The task is to find, among 12 crystals that contain bismuth, one with a band gap of 1.4 eV, to within 0.1 eV. Each candidate is calculated separately with LDA in FLEUR. The crystal structures were relaxed beforehand with PBE+D3(BJ), a different method from the one used for the values here.

Each candidate's mean atomic mass is known from the start and appears in the following table.

```
candidate    structure  mean atomic mass (u)
Bi2S3             Pnma                 102.8
BiSbTe3           P2/m                 142.7
Bi8Te5Se          P2/m                 170.6
Bi4TeSe2S3          Cm                 121.8
BiSbTeSe2          R3m                 123.3
In2BiF          P4/nmm                 114.4
LiBiSO          P4/nmm                  66.0
Bi2Sb2Se3S3        R3m                  99.5
NbBi2SbF2        P-6m2                 111.8
NbBiAs2Cl2       P-6m2                  87.1
AlBiS3            P3m1                  66.4
CuBiCl4           C2/m                  69.1
```

For crystals that contain bismuth, previous results suggest a simple guide: where the mean atomic mass is higher, the band gap is mostly smaller. The candidates are picked with this in mind. The search starts with NbBiAs2Cl2, which gives 0.0 eV. Since the result lies below the target, we turn to a crystal with a lower mean atomic mass. This is AlBiS3, at 66.4 u, and it gives 1.4 eV. The search ends with this crystal, after two runs.